The aim is to find the isotropic strain at which the volume per atom of Mg3Sb2 (P-3m1) reaches 29.31 Å³, within 0.60 Å³. This is determined with r2SCAN calculations in the unnamed code. Runs are available at 0, +0.65, +2.12 and +5.68 % and at no intermediate or further settings.

The first run, at 0 %, gives 26.21 Å³. It is known that a stretched lattice has more volume per atom. With the current value too low, this points to +2.12 % as the next setting. The run gave 27.91 Å³. The direction was right, but a larger step is needed. At +5.68 %, the result is 30.93 Å³. The results for the neighbouring settings +2.12 % and +5.68 % enclose 29.31 Å³, but both miss it by more than the tolerance. The search therefore finds no suitable setting. The closest value is 27.91 Å³ for +2.12 %, and a straight line between the two results gives about +3.77 %.